Question: which of 8 crystals of space group P-1 has a minimum direct gap of 1.37 eV, within 0.07 eV? We calculate the minimum direct gap one candidate at a time, using HSE06 in VASP. The crystal structures were relaxed beforehand with PBEsol.

We list the mean atomic mass of each candidate, which is already known.

```
candidate,mean atomic mass (u)
NaV4SbO12,30
TaVO5,45
K2Si4O9,22
Tl2SiSe3,112
TiSiSn2O8,37
TiGeSn2O8,40
HfTiSn2O8,49
Tl2SnSe3,127
```

Earlier results for crystals of space group P-1 show a trend. Those with a higher mean atomic mass mostly have a smaller minimum direct gap. We use this to guide the choice. First up is TiSiSn2O8, with a minimum direct gap of 3.75 eV. The result is above the target. The next candidate should have a higher mean atomic mass. We take Tl2SiSe3, whose mean atomic mass is 112 u, and get 2.21 eV. Too high. We move to a higher mean atomic mass and try Tl2SnSe3 (127 u). The result is 1.36 eV. This crystal matches the target within the tolerance. The search is done.